Calculations with PBEsol in GPAW 26.7.0, one candidate at a time, are used to find which of 12 crystals of space group Cm has a volume per atom of 10.804 Å³, within 0.700 Å³. The mean atomic mass is already known for every candidate, as listed below.

```
candidate     mean atomic mass (u)
Zr2Hf2SeS7                      70
NaLiY2Se4                       65
In3SbAsP                        95
Si3Ge3Pb2                       90
Co2NiRu2Si10                    44
Ta3Si3C5                        62
Hg4Se3S                        134
SiGe9Sn2                        77
Cu2GeTe3                        97
TaWSi2Ge2                       94
Nb3Si3C5                        38
Si2Sn                           58
```

Earlier calculations on crystals of space group Cm show that the volume per atom mostly increases with the mean atomic mass. This rule, which we apply only to crystals of space group Cm, guides the choice.

The first candidate is Si2Sn, and its volume per atom comes out as 24.323 Å³.

This is too high, so we turn to a crystal with a lower mean atomic mass: Nb3Si3C5, with 38 u. It gives 10.523 Å³.

We have found the crystal we were looking for, which ends the search.